**Screening crystals of space group I-4m2 that contain carbon for a target formation energy**

This search looked for a crystal among 10 crystals of space group I-4m2 that contain carbon whose formation energy was 0.2511 eV/atom to within 0.0200 eV/atom. Each candidate was calculated separately with PBE in CP2K. For each candidate, mean nearest-neighbour distance was available from earlier calculations and is shown here.

| candidate | mean nearest-neighbour distance (Å) |
|---|---|
| Si3GeC2 | 2.0046 |
| Si4GeC5 | 1.9073 |
| Si4PbC5 | 1.9460 |
| TiSi2C3 | 1.9253 |
| Si5Ge2C3 | 2.0338 |
| Si4Ge2SnC3 | 2.0912 |
| HfSi4Ge2C3 | 2.0562 |
| Si4SnC5 | 1.9345 |
| Si4Ge2PbC3 | 2.1031 |
| HfSi4C5 | 1.9330 |

In earlier results for crystals of space group I-4m2 that contain carbon, a higher formation energy was mostly found where the mean nearest-neighbour distance was larger. This trend guided the search.

1. For the first candidate, Si4SnC5, the calculated formation energy was 0.0403 eV/atom.
2. To bring the value up toward the target, Si3GeC2 was taken next for its larger mean nearest-neighbour distance of 2.0046 Å. The result was 0.1890 eV/atom.
3. A straight line through the last two results put the target at a mean nearest-neighbour distance of about 2.0339 Å. Of the remaining candidates, Si5Ge2C3 came nearest, with 2.0338 Å, and it gave 0.2438 eV/atom.

This crystal met the tolerance, and the search ended with it. In total, three runs were made.